Problem: find the pressure for which the mean nearest-neighbour distance of ZrPbSeO2 (P4/mmm) equals 2.3917 Å within a tolerance of 0.0040 Å. Calculations use PET-OMat-S in UPET. Consider only 0, 2.5, 5 and 7.5 GPa, since runs at any other setting are not possible here.

Start with 5 GPa. The result is 2.3636 Å. The current result is too low. It is known that pressure usually brings the atoms closer together. The search therefore moves to 0 GPa, which gives 2.3987 Å. The results at 0 GPa and 5 GPa bracket the target. A run at 2.5 GPa follows and gives 2.3802 Å. The settings 0 GPa and 2.5 GPa are neighbours, and the target 2.3917 Å lies between their results, but neither result is within the tolerance. The closer of the two is 0 GPa, with 2.3987 Å. Linear interpolation between the two results reaches the target at about 0.9 GPa.